At which biaxial strain in the (001) plane does the minimum direct gap of BaClF (P4/nmm) reach 5.321 eV within 0.006 eV? Determined by calculations with WC in ABINIT. Crystal structures relaxed with PBE before these calculations. The available settings are limited to 0, +0.8, +1.6 and +2.4 %.

At +1.6 %: 5.396 eV. Too high, direction unknown from one run. Second run at +2.4 % gives 5.437 eV. A straight line through the last two results points to about +0.14 %. The nearest setting, 0 %, gives 5.320 eV. That matches 5.321 eV within tolerance, and the search stops here, after three runs.